Using WC in SIESTA 5.4.2, we compute the maximum atomic spin moment of 13 crystals that contain nickel one by one until a candidate reaches 1.851 μB within 0.100 μB. Before computing these values, we optimize the structures with PBEsol.

We list the density of states near the Fermi level of all candidates, taken from earlier calculations, in the table below.

| candidate | structure | DOS within 0.2 eV of the Fermi level (states/eV per atom) |
|---|---|---|
| CoNi2 | CdI2 type | 1.161 |
| Co2Ni2PdPt3 | P4mm | 1.260 |
| CoNi | P4/mmm | 1.089 |
| Fe3Ni2Pd | C2/m | 0.808 |
| NiPt2 | CdI2 type | 1.557 |
| MnGaNi2 | I4/mmm | 0.437 |
| MnFeNi3Pd3 | Pmmm | 0.664 |
| NiPd | C2/m | 1.510 |
| CoNi2Pt | Pmmm | 1.188 |
| MnNi6Pt | Fm-3m | 1.147 |
| Fe4Ni | Fmmm | 1.035 |
| LuNi5 | P6/mmm | 1.003 |
| Cr2NiS4 | C2/m | 0.484 |

The choice of candidates follows a trend seen in earlier results for crystals that contain nickel. In these, a higher density of states near the Fermi level usually comes with a smaller maximum atomic spin moment. We start with Fe4Ni and obtain a maximum atomic spin moment of 2.431 μB. A higher density of states near the Fermi level should lower the result, so we calculate CoNi2Pt, with 1.188 states/eV per atom, and find 1.797 μB. The crystal thus meets the target of 1.851 μB, and no further candidate is needed.